We seek the biaxial strain in the (10-10) plane for which the density of Si3Ge2Sn (P3m1) equals 4.06 g/cm³ within 0.01 g/cm³. The calculations are done with GFN1-xTB using tblite 0.8.0. Only the settings -2.4, -1.2, 0, +1.2 and +2.4 % were available for the runs.

At 0 %, the calculation yields 4.00 g/cm³. The value obtained so far is too low. Since stretching a crystal usually lowers its density, the search moves to −1.2 %. This run gives 4.05 g/cm³. The result falls within the tolerance. In total, the search took two runs.